At what pressure does the volume per atom of Si4SnC5 (R3m) come to 10.939 Å³? A result within 0.030 Å³ is accepted, and each run is made with r2SCAN in the unnamed code. It is assumed that runs are possible at 0, 3, 6, 9 and 12 GPa and at no other settings.

The search is begun at 3 GPa, where 11.254 Å³ is found. It is known that pressure lowers the volume per atom. With the current value too high, the setting is therefore moved to 9 GPa, and 10.958 Å³ is obtained. Since this lies within the tolerance, no further run is needed.